### Which of the crystals of four elements has the wanted effective hole mass

Out of 11 crystals of four elements, we want one whose effective hole mass comes to 0.488 mₑ, with a tolerance of 0.020 mₑ. The effective hole mass is computed with r2SCAN+D3(BJ) in VASP, one candidate after another.

From earlier calculations we already know the minimum direct gap of every candidate. The values are collected here:

<table>
<tr><th>candidate</th><th>minimum direct gap (eV)</th></tr>
<tr><td>AlSiPS (P3m1)</td><td>2.323</td></tr>
<tr><td>Hf4TiSnS12 (P-1)</td><td>0.724</td></tr>
<tr><td>Ga7InTe3Se5 (P3m1)</td><td>0.617</td></tr>
<tr><td>Ag2Bi2SO3 (Imm2)</td><td>0.625</td></tr>
<tr><td>PtSn2Se2S4 (C2/m)</td><td>1.352</td></tr>
<tr><td>GaInTeSe (P6_3mc)</td><td>0.387</td></tr>
<tr><td>AlSnPS (P3m1)</td><td>1.329</td></tr>
<tr><td>W2Te2SeS (P3m1)</td><td>1.180</td></tr>
<tr><td>Sc2BiSbTe6 (Pm)</td><td>0.984</td></tr>
<tr><td>ZrHf3Se3S5 (Pm)</td><td>1.129</td></tr>
<tr><td>GaIn3Se3S (Cm)</td><td>0.950</td></tr>
</table>

The choice is guided by what earlier results show for crystals of four elements: where the minimum direct gap is larger, the effective hole mass is mostly larger as well.

We start with GaIn3Se3S, which gives 0.296 mₑ.

Since the result is too low, the next candidate should have a larger minimum direct gap. We take PtSn2Se2S4 (1.352 eV) and get 0.488 mₑ.

This is the one we were looking for, found after two runs.